### Finding a crystal with a given maximum atomic spin moment among crystals of space group Amm2

The search covers 10 crystals of space group Amm2. The goal is a maximum atomic spin moment within 0.06 μB of 2.25 μB, computed with r2SCAN in the unnamed code for one candidate after another. The calculations start from structures that had already been relaxed with PBEsol. Earlier calculations give the density of states near the Fermi level of each candidate:

| candidate | DOS within 0.2 eV of the Fermi level (states/eV per atom) |
|---|---|
| TaMnB2 | 0.26 |
| Fe3CoAuPd | 0.58 |
| Fe3CoCuPd | 0.60 |
| Fe3NiSi2 | 0.43 |
| Fe3CoNiPd | 0.80 |
| VMnB2 | 0.39 |
| Y2Mn2AlSb | 0.51 |
| Co3PtSi4 | 0.30 |
| GdY5 | 0.83 |
| NbMnB2 | 0.29 |

Among crystals of space group Amm2, a higher density of states near the Fermi level has mostly gone with a larger maximum atomic spin moment in earlier results, and the search uses this.

Fe3CoCuPd is calculated first and gives 3.04 μB. To bring the value down, the next choice has a lower density of states near the Fermi level: Y2Mn2AlSb, with 0.51 states/eV per atom, giving 3.62 μB. Y2Mn2AlSb goes against the rule of thumb, since its result lies further from the target. The density of states near the Fermi level alone does not decide the outcome. Since the value exceeds the target, we pick VMnB2, with a lower density of states near the Fermi level of 0.39 states/eV per atom. Its result is 2.18 μB. The last two results, joined by a straight line, point to a density of states near the Fermi level of roughly 0.40 states/eV per atom. Among those left, Fe3NiSi2 is closest at 0.43 states/eV per atom, and its result is 2.24 μB. That matches the target of 2.25 μB, and the search among the crystals stops here.